The task is to find the number of layers at which CaCl2 (R-3m) has a band gap of 5.6 eV, within 0.1 eV. The calculations use LDA in SIESTA. The structures were not relaxed with the method used here. They were relaxed with rev-vdW-DF2 first. The available settings are limited to 1, 2, 3 and 5 layers.

The first run, at 2 layers, gives 5.3 eV. The result is too low, and one run cannot show the direction. So the next run is at 1 layer, which gives 5.6 eV. The result is close enough to the target. No further runs are needed.